We determine the biaxial strain in the (001) plane for which the band gap of MgBe3Ge4P8 (C2) comes to 1.649 eV, within 0.010 eV, by a sequence of calculations with GLLB-SC in GPAW. The crystal structures had previously been relaxed with HSE06. At settings other than -2.25, -1.5, -0.75 and 0 %, no runs could be done.

The calculation at 0 % serves as a starting point and gives 1.701 eV. The first run was made at one end of the available range of settings, and its value was too high. Only settings on one side therefore remain, and the next run, at −0.75 %, gives 1.653 eV. This lies within the tolerance, and the search ends after two runs.